The question addressed is which of 13 crystals of space group C2/m that contain oxygen has a density of 4.44 g/cm³, within 0.10 g/cm³. The density is calculated one candidate at a time with optPBE-vdW in VASP 6.6.1. For all candidates, the mean atomic mass is known in advance. The values are given in the following table.

```
candidate   mean atomic mass (u)
LaGaAu2O4                   83.3
YCO                         39.0
LaCO                        55.6
Y2AlCu3O6                   41.0
ScIn2Cu3O6                  46.8
YAl2Cu3O6                   35.8
ZrSnO4                      45.7
Sc2InCu3O6                  40.9
LaInAu2O4                   89.0
SnO2                        50.2
LaAlAu2O4                   78.0
LaScAu2O4                   80.2
GeO2                        34.9
```

For crystals of space group C2/m that contain oxygen, it is known from earlier results that a higher mean atomic mass mostly goes with a higher density. Candidates are chosen with this in mind.

A first calculation was made for ZrSnO4, giving 5.06 g/cm³.

The last result lies above the target, which points to a crystal with a lower mean atomic mass. YCO, at 39.0 u, produces 4.48 g/cm³.

Since this crystal meets the target, it is taken as the result of the search, which required two runs.